Poisson's ratio of Cd3HgTe3S (R3m) as a function of share of Te replaced by Se

The share of Te replaced by Se required for Cd3HgTe3S (R3m) to have a Poisson's ratio of 0.3014, within a tolerance of 0.0020, is found through a series of Stillinger-Weber calculations in LAMMPS. Calculations are available only at the settings 0, 33.3, 66.7 and 100 %.

The opening run is made at 66.7 % and gives 0.2839. As the value falls short of the target and the direction of change is not yet known, a further run at 100 % is made. It yields 0.2720. A straight line through the last two runs reaches the target at about 18 %. The nearest available setting is 33.3 %, which gives 0.2956.

Continuing in the same direction, the next run at 0 % gives 0.3023. The result therefore matches the target of 0.3014 within the tolerance, and no further runs are needed. Interpolation between the runs places a value of exactly 0.3014 at about 4.5 %.

All runs described above appear in the table below, in the order of their execution.

```
share replaced (%)	Poisson's ratio
66.7	0.2839
100	0.2720
33.3	0.2956
0	0.3023
```